**Finding the share of Ge replaced by Si that gives Pd2Ge (P-62m) the wanted lattice parameter a**

The question here is at which share of Ge replaced by Si the lattice parameter a of Pd2Ge (P-62m) reaches 6.71 Å, within 0.01 Å. I answer it with calculations using PBEsol in the unnamed code. For reference, the settings that can be run are 0, 33.3, 66.7 and 100 %. Values in between cannot be computed directly.

The first run, at 100 %, gives 6.47 Å. The starting point was the extreme setting, and the value it produced was too low. Because no setting lies further out, the remaining candidates are all on one side. Running 66.7 % gives 6.54 Å. The last step went the right way but not far enough, so the next run is at 0 %. It gives 6.71 Å. The result is within the tolerance, so no further runs are needed. The search took three runs in total.

The table below lists all runs described above, in the order in which they were made.

| share replaced (%) | a (Å) |
|---|---|
| 100 | 6.47 |
| 66.7 | 6.54 |
| 0 | 6.71 |